For K2PtCl4 (P4/mmm), the strain along [001] under uniaxial stress is varied until the volume per atom comes within 0.02 Å³ of 27.27 Å³. All runs use vdW-DF-cx in SIESTA 5.4.2. The settings that can be computed are -1.5, -0.75, 0, +0.75 and +1.5 %.

The first run, at -1.5 %, gives 27.15 Å³. The value so far is too low. It is known that stretching a crystal usually gives it more volume. The next setting is therefore 0 %. It gives 27.37 Å³.

The next setting comes from a straight line through the last two runs, which gives about -0.68 %. The nearest available choice is -0.75 %. The run there gives 27.27 Å³. This lies close enough to the target of 27.27 Å³. The search stops after three runs.